**Pressure as a control parameter for the volume per atom of MnMoN2 (P-6m2)**

For MnMoN2 (P-6m2), the pressure is sought at which the volume per atom comes to 9.16 Å³, with a tolerance of 0.02 Å³. Each run is a SevenNet-l3i5 calculation in SevenNet 0.13.0. Calculations are available only at 0, 3, 6, 9 and 12 GPa.

The first run, at 6 GPa, gives 9.32 Å³. So far the value is too high. It is known that pressure lowers the volume per atom. The next run accordingly used 9 GPa and obtained 9.24 Å³. A straight line through the last two runs reaches the target at about 12.0 GPa. The nearest available setting is 12 GPa, which gives 9.16 Å³. The value falls within the tolerance, which ends the search after three runs.